## Sheets that contain germanium: selection by minimum direct gap

Using PBE in SIESTA, the minimum direct gap is calculated for candidates from a set of 10 sheets that contain germanium, one after another, until one reaches 0.87 eV within 0.06 eV. From earlier calculations, the mean nearest-neighbour distance is known for every candidate. The values are shown below.

| candidate | mean nearest-neighbour distance (Å) |
|---|---|
| Ge4SeS7 | 2.47 |
| GeSb2Te4 | 3.01 |
| GeSnBi4Te8 | 3.10 |
| GeSnSb4Te8 | 3.06 |
| ScGeSbTe4 | 2.94 |
| Ge2SeS | 2.51 |
| InGeSbTe4 | 2.98 |
| GeSe | 2.59 |
| GeO | 2.13 |
| GeF4 | 1.82 |

In earlier results for sheets that contain germanium, those with a larger mean nearest-neighbour distance mostly had a smaller minimum direct gap. The search relies on this trend when choosing candidates.

1. For the first candidate, Ge2SeS, the calculated minimum direct gap is 1.46 eV.
2. Because the last result is too high, the search moves to a crystal with a larger mean nearest-neighbour distance, namely ScGeSbTe4 (2.94 Å). The result is 0.81 eV.

Since this result is within the tolerance of the target value, the search among the candidates is complete.